Tuning InCoCuAu (F-43m) to a set Fermi velocity through the biaxial strain in the (110) plane

The Fermi velocity of InCoCuAu (F-43m) depends on the biaxial strain in the (110) plane. Which biaxial strain in the (110) plane gives 4.630 ×10⁵ m/s, within 0.005 ×10⁵ m/s? LDA calculations in Quantum ESPRESSO are used to find out. Runs are available only at -3.6, -2.4, -1.2 and 0 %.

Starting at 0 % gives 4.555 ×10⁵ m/s.

First run: extreme setting, value too low. Remaining settings lie on one side. Run at -2.4 % gives 4.629 ×10⁵ m/s.

This is within the tolerance. The search ends.